# Searching among crystals that contain magnesium for a given minimum direct gap

Here we search 12 crystals that contain magnesium for a minimum direct gap of 2.8 eV, allowing 0.1 eV either way. Every calculation is an mBJ run in VASP 6.6.1, made for one candidate before moving on. Before these calculations were made, each structure was relaxed using PBEsol.

The table lists the candidates together with their mean atomic masses, which are already known.

\begin{tabular}{lr}
\hline
candidate & mean atomic mass (u) \\
\hline
Mg2ZnCdO4 (R-3m) & 36.30 \\
MgZnHgS3 (P3m1) & 64.41 \\
MgIn2S4 (spinel) & 54.60 \\
Mg2ScGa3O8 (R-3m) & 30.77 \\
Mg3Cd5O8 (P3m1) & 47.68 \\
Mg2ZnO3 (C2/m) & 27.00 \\
MgGa2O4 (spinel) & 32.54 \\
MgZn4SeS4 (R3m) & 49.30 \\
Mg5Zn3Se7S (R3m) & 56.41 \\
MgZn2SeS2 (P3m1) & 49.69 \\
Mg2CdSnO4 (Imm2) & 42.97 \\
MgCdSeS (R3m) & 61.94 \\
\hline
\end{tabular}

Earlier results for crystals that contain magnesium show that those with a higher mean atomic mass mostly have a smaller minimum direct gap. We use this to guide the choice.

The search opens with Mg3Cd5O8, which gives 1.6 eV.

Too low, so a lower mean atomic mass is wanted. We take Mg2ZnCdO4 (36.30 u), which yields 3.4 eV.

From a linear estimate, a mean atomic mass of about 40.09 u should hit the target. Of the remaining crystals, Mg2CdSnO4 is closest at 42.97 u, and its result is 2.8 eV.

With this result we have found the crystal sought, and the search ends.